We ask which of 11 crystals of three elements has a longitudinal speed of sound of 7.762 km/s, within 0.200 km/s, and calculate the longitudinal speed of sound one candidate at a time with MACE-MPA-0+D3(BJ) in MACE.

For every candidate, we know the mean atomic mass in advance, as the table shows.

| candidate | mean atomic mass (u) |
|---|---|
| In4As3P (P-43m) | 89.4 |
| GaAlN2 (Pmn2_1) | 31.2 |
| YGaO3 (P3m1) | 41.3 |
| AlIn3Bi4 (P3m1) | 150.9 |
| LiTaO3 (R3c) | 47.2 |
| ScTaO4 (I-4m2) | 48.3 |
| ScGaO3 (R32) | 32.5 |
| NbInC2 (P6_3mc) | 57.9 |
| Ta3SbO10 (Pm) | 58.9 |
| ZrSi3O8 (P2/m) | 25.3 |
| Si2GeO6 (C2) | 25.0 |

Earlier work on crystals of three elements shows the longitudinal speed of sound mostly falling as the mean atomic mass rises, so candidates with a higher mean atomic mass are expected to have a lower longitudinal speed of sound.

Our first calculation, on ZrSi3O8, returns 10.262 km/s.

The result exceeds the target. We therefore pick Ta3SbO10, whose mean atomic mass is higher at 58.9 u, and obtain 6.548 km/s.

A linear estimate from the last two results suggests a mean atomic mass of about 47.9 u. Among those left, ScTaO4 is closest with 48.3 u. Its result is 6.384 km/s.

The rule of thumb fails for ScTaO4, whose result moves away from the target, showing that the mean atomic mass does not settle everything. The search proceeds. Since the value lies below the target, we choose a lower mean atomic mass and calculate GaAlN2 (31.2 u), which gives 8.281 km/s.

A linear estimate from the last two results suggests a mean atomic mass of about 35.9 u. Among those left, ScGaO3 is nearest, at 32.5 u. Its result is 7.625 km/s.

This crystal meets 7.762 km/s, and the search concludes.